**Determination of the pressure yielding a specified band gap for MgO (P6_3/mmc)**

Calculations with PBE in FLEUR MaX-R8.1 were used to find the pressure at which MgO (P6_3/mmc) attains a band gap of 3.928 eV, within 0.030 eV. Relaxation of the crystal structures had been carried out with PBEsol before these calculations. Only the values 0, 4, 8, 12 and 16 GPa can be sampled in the calculations.

At 0 GPa, the first calculation yielded 3.404 eV. Since the first run, at the outermost setting, gave too low a value, only one direction was left open. Accordingly, 8 GPa was examined next, and 3.687 eV was obtained. By a linear estimate, the target is reached at about 14.8 GPa. The run at the nearest setting, 16 GPa, yielded 3.926 eV. The target of 3.928 eV was thus met within the tolerance, and no further runs were made.